Candidates: 9 niobium-doped crystals that contain nitrogen. The change in volume per atom of each is calculated in turn with PBEsol in VASP until one reaches -0.52 % within 0.06 %.

For each candidate, distance to the site's neighbours is already available from earlier calculations:

```
candidate	crystal structure	defect	mean distance to neighbours (Å)
MoN2	P6_3/mmc	Nb-doped, cell of 24 atoms	2.1080
ZrTiTa2N4	Pmm2	Nb-doped, −1% biaxial strain in the (001) plane, cell of 32 atoms	2.1860
Zr2HfN3	P-3m1	Nb-doped, cell of 24 atoms	2.2715
HfTi2N3	I4/mmm	Nb-doped, cell of 30 atoms	2.1714
ZrTiN2	R-3m	Nb-doped, cell of 28 atoms	2.1935
Hf2TiCN2	P-3m1	Nb-doped, cell of 24 atoms	2.2346
TaMoN	P4/nmm	Nb-doped, cell of 24 atoms	2.2100
TiMoN2	P-3m1	Nb-doped, cell of 36 atoms	2.1498
Ta4CN	P-3m1	Nb-doped, cell of 24 atoms	2.1810
```

Guide for niobium-doped crystals that contain nitrogen: a larger distance to the site's neighbours mostly means a smaller change in volume per atom, according to earlier results.

Nb-doped TiMoN2 is calculated first. Its change in volume per atom is 0.71 %. The last value is too high. Moving to a larger distance to the site's neighbours, the next candidate is Nb-doped Hf2TiCN2, with 2.2346 Å. It gives -0.84 %. A straight line through the last two results places the target at a distance to the site's neighbours of about 2.2171 Å. Of the remaining candidates, Nb-doped TaMoN is nearest, at 2.2100 Å, and gives 0.01 %. Search closed without a match. The results so far and the search rule place the wanted crystal at a distance to the site's neighbours between 2.2100 Å and 2.2346 Å. None of the untried candidates falls in that interval. Closest result: Nb-doped Hf2TiCN2, at -0.84 %.